# Finding the strain along [001] under uniaxial stress that gives BaTiO3 (C222_1) its wanted volume per atom

This search asks at which strain along [001] under uniaxial stress BaTiO3 (C222_1) reaches a volume per atom of 13.81 Å³, within 0.01 Å³. UPET 0.3.1 with PET-OMat-S supplies the values. The available runs use 0, +0.5, +1 and +1.5 %, and nothing lies in between.

Starting at +1.5 %, we find 13.96 Å³. At this point the value is too high. The next run uses +0.5 %, because stretching a crystal usually gives it more volume, and it gives 13.86 Å³. A straight line through the last two runs reaches the target at about 0.00 %. The nearest available setting is 0 %, and it gives 13.81 Å³. This meets the target of 13.81 Å³ within the tolerance, after three runs in total.